**Exercise: choosing among crystals of space group R3m by elastic constant C33**

Task: search 14 crystals of space group R3m for an elastic constant C33 of 174.08 GPa within 10.00 GPa, running MACE-MPA-0 in MACE 0.3.16 for one candidate at a time.

Below, mean nearest-neighbour distance for each candidate, taken from earlier calculations.

| candidate | mean nearest-neighbour distance (Å) |
|---|---|
| LiGaS2 | 2.43 |
| Al4InSb5 | 2.70 |
| LaLuBiSb | 3.14 |
| Nb3Co7Mo3 | 2.48 |
| Al3CuAg | 2.69 |
| NiCu3Ag2Sn2 | 2.65 |
| Zn5TeSeS3 | 2.40 |
| Al7GaAu4 | 2.62 |
| In5Au2Sb7 | 2.80 |
| LuSc3AlN5 | 2.23 |
| Al4NiCu2 | 2.58 |
| In5Sb3AsP | 2.72 |
| CdZnS2 | 2.41 |
| Hf2Ti2N3 | 2.17 |

For crystals of space group R3m, earlier results show that those with a larger mean nearest-neighbour distance mostly have a lower elastic constant C33, so the choice follows mean nearest-neighbour distance. Candidate 1 is Al4InSb5, which gives 91.44 GPa. To bring the value up, we choose a smaller mean nearest-neighbour distance. Al4NiCu2 has 2.58 Å and gives 164.49 GPa. The search ends here: this crystal is the one sought, after two runs.